# Search for a target band gap among crystals of space group Fd-3m that contain oxygen

To find which of 11 crystals of space group Fd-3m that contain oxygen had a band gap of 1.12 eV (tolerance 0.10 eV), I calculated the band gap candidate by candidate using the unnamed plane-wave code with PBEsol.

For each candidate, the volume per atom from earlier calculations is shown in the table.

| candidate | volume per atom (Å³) |
|---|---|
| Y2Zr2O7 | 12.90 |
| Co3O4 | 9.06 |
| Mn3O4 | 9.86 |
| Lu2Mn2O7 | 10.56 |
| La2Ti2O7 | 12.66 |
| GeO2 | 20.92 |
| Sn2Bi2O7 | 13.62 |
| SnO2 | 28.79 |
| Si2Sb2O7 | 10.47 |
| Lu2Ti2O7 | 11.24 |
| SiO2 | 17.09 |

I relied on a trend seen in earlier results for crystals of space group Fd-3m that contain oxygen: a larger volume per atom mostly came with a larger band gap. First I calculated Lu2Ti2O7. Its band gap was 2.58 eV. Since the value was too high, I went for Co3O4, with a smaller volume per atom of 9.06 Å³. It came out at 0.19 eV. Joining the last two results with a straight line gave about 9.91 Å³ for the volume per atom needed. I picked Mn3O4 (9.86 Å³), the nearest one left, and got 0.00 eV. The step to Mn3O4 led away from the target, against expectation, so the volume per atom did not tell the whole story. The search continued. Since the value was too low, I went for Lu2Mn2O7, with a larger volume per atom of 10.56 Å³. It came out at 1.17 eV. That was within the tolerance of the target, so this crystal was the one I was looking for.